### Selecting one of the crystals that contain scandium by its formation energy

Among 8 crystals that contain scandium, we look for one with a formation energy of -2.889 eV/atom within 0.080 eV/atom. The formation energy is calculated for one candidate at a time with PBEsol in VASP.

The table below gives the mean nearest-neighbour distance of each candidate. All values come from earlier calculations.

| candidate | mean nearest-neighbour distance (Å) |
|---|---|
| YScGaN3 (Imm2) | 2.19 |
| ScGaHgO4 (R3m) | 2.01 |
| YSc3AlInN6 (Pmm2) | 2.22 |
| ScTaV2Re2 (Imm2) | 2.69 |
| YScTi2O7 (C2) | 1.89 |
| ScAl2GaO6 (P-3m1) | 1.90 |
| ScAlN2 (Pmc2_1) | 1.94 |
| Sc2ZrHf5N2 (Amm2) | 2.35 |

We rely on a trend found in earlier results for crystals that contain scandium. A larger mean nearest-neighbour distance there mostly comes with a higher formation energy. This trend informs which candidate to try.

The first candidate is YScTi2O7, with a formation energy of -3.406 eV/atom. The result is below the target. A larger mean nearest-neighbour distance is chosen next: ScAlN2, with 1.94 Å, which gives -1.604 eV/atom. Drawing a straight line through the last two results gives a mean nearest-neighbour distance near 1.90 Å. ScAl2GaO6, with a mean nearest-neighbour distance of 1.90 Å, is the nearest candidate left and yields -2.931 eV/atom. This crystal is the one that was sought. Its value matches the target of -2.889 eV/atom within the tolerance.